### Crystals that contain barium with a target Young's modulus: a computational search

A crystal with a Young's modulus of 51 GPa within 7 GPa is sought among 8 crystals that contain barium. The calculations, performed one candidate at a time, employ PBEsol in the unnamed plane-wave code. The mean nearest-neighbour distance of each candidate, known from earlier calculations, is listed below.

| candidate | mean nearest-neighbour distance (Å) |
|---|---|
| BaZnO2 (Cmcm) | 2.1619 |
| Ba3LaPb2 (Immm) | 3.4812 |
| Ba2Ag2BiAs (P-6m2) | 2.9917 |
| Ba4Zr3SnO12 (P4/mmm) | 2.2473 |
| Ba2SrO3 (Cmcm) | 2.6042 |
| BaMgGa3 (I-4m2) | 2.8117 |
| Ba2TaInO6 (P4/mmm) | 2.1736 |
| Ba2CaNb4PbO12 (I4/mmm) | 2.1793 |

Among crystals that contain barium, previous calculations indicate that a larger mean nearest-neighbour distance generally accompanies a lower Young's modulus, and the selection is made accordingly.

1. Calculation of the Young's modulus of Ba2CaNb4PbO12, the first candidate, gives 191 GPa.
2. With the result too high, Ba2Ag2BiAs is selected for its larger mean nearest-neighbour distance (2.9917 Å). Its calculated value is 67 GPa.
3. This result is too high, so a crystal with a larger mean nearest-neighbour distance is chosen next: Ba3LaPb2, with a mean nearest-neighbour distance of 3.4812 Å. It gives 32 GPa.

Based on the results obtained so far and the rule guiding the search, the desired crystal would be expected to have a mean nearest-neighbour distance between 2.9917 Å and 3.4812 Å. None of the remaining candidates falls within this interval, so the search concludes without a match after three runs. The closest result was that of Ba2Ag2BiAs, at 67 GPa.